Matching a required longitudinal speed of sound among crystals of space group Cmmm that contain tungsten

Goal: a longitudinal speed of sound of 5.481 km/s, within 0.030 km/s, among 12 crystals of space group Cmmm that contain tungsten. Candidates are run singly with MACE-MPA-0 in MACE.

For each candidate, the volume per atom is available from earlier calculations. The values are as follows.

```json
[
  {"candidate": "AlW7", "volume per atom (Å³)": 15.82},
  {"candidate": "CoW7", "volume per atom (Å³)": 15.54},
  {"candidate": "ErWO4", "volume per atom (Å³)": 13.35},
  {"candidate": "NbReW", "volume per atom (Å³)": 16.32},
  {"candidate": "LuWO4", "volume per atom (Å³)": 13.06},
  {"candidate": "ZrW", "volume per atom (Å³)": 18.76},
  {"candidate": "LaWO4", "volume per atom (Å³)": 15.04},
  {"candidate": "NbW", "volume per atom (Å³)": 17.01},
  {"candidate": "TaNbW4", "volume per atom (Å³)": 16.74},
  {"candidate": "TaW7", "volume per atom (Å³)": 16.29},
  {"candidate": "ZrTiW12", "volume per atom (Å³)": 16.41},
  {"candidate": "NbW3Si8", "volume per atom (Å³)": 13.68}
]
```

The choice is guided by earlier results for crystals of space group Cmmm that contain tungsten: where the volume per atom is larger, the longitudinal speed of sound is mostly lower.

1. ZrTiW12 is calculated first and gives 5.120 km/s.
2. The result is below target. Next is CoW7, with a smaller volume per atom of 15.54 Å³, giving 5.035 km/s.
3. CoW7 shifted the value the wrong way. Volume per atom does not account for everything here. LaWO4 follows, chosen for its smaller volume per atom of 15.04 Å³. Result: 5.470 km/s.

This is close enough to 5.481 km/s. The crystal sought has been found after three runs.